The question here is which of the 11 crystals of three elements comes to a band gap of 1.034 eV, to within 0.090 eV. Calculations are done one candidate at a time, with GFN1-xTB in tblite. The crystal structures had been relaxed beforehand with PBE, not with the method used for these calculations.

For reference, the mean atomic mass of every candidate is given below.

```
candidate,mean atomic mass (u)
Si7GeC8 (P3m1),23
Si7Ge4C3 (R3m),37
ZrSi4C5 (R3m),26
Si6GeC7 (R3m),23
Si7Ge3C4 (R3m),33
TaSi7C8 (R3m),30
Y3Si6N11 (P4bm),29
MoSi3C4 (Cm),29
Si2Ge7Sn (R3m),68
Si5SnC6 (P3m1),28
Si7PbC8 (P3m1),31
```

For crystals of three elements, earlier results link a higher mean atomic mass to a smaller band gap in most cases, so candidates were chosen with this in mind. Starting with MoSi3C4, the calculated band gap is 0.000 eV. Too low. Moving to a lower mean atomic mass, the search takes Si7GeC8, at 23 u, which returns 2.183 eV. Taking the last two results as points on a straight line places the target at a mean atomic mass near 26 u. With 26 u, ZrSi4C5 is the nearest remaining candidate. It gives 1.068 eV. The result lies within the tolerance, which makes this the crystal being looked for.